Adjusting the biaxial strain in the (001) plane until Ta2Nb2Si3Ge (Pm) has the wanted density of states near the Fermi level

The question is at which biaxial strain in the (001) plane the density of states near the Fermi level of Ta2Nb2Si3Ge (Pm) reaches 0.428 states/eV per atom, within 0.005 states/eV per atom. I answer it with LDA calculations in GPAW 26.7.0. The geometries are those relaxed with PBEsol, a separate step with another method. The available runs cover -1.5, -0.75, 0, +0.75 and +1.5 %, with nothing in between.

I start at 0 % and get 0.409 states/eV per atom. The value lies below the target. To find the direction, I add a run at -0.75 %, which gives 0.388 states/eV per atom. Going by a straight line through the last two points, the target lies at about +0.68 %. So I take +0.75 %, the nearest setting, which gives 0.427 states/eV per atom. This meets the target 0.428 states/eV per atom within the tolerance, so no further runs are needed.

For reference, this table collects every run from the text above, in the order in which I ran them.

| strain (%) | DOS within 0.2 eV of the Fermi level (states/eV per atom) |
|---|---|
| 0 | 0.409 |
| -0.75 | 0.388 |
| 0.75 | 0.427 |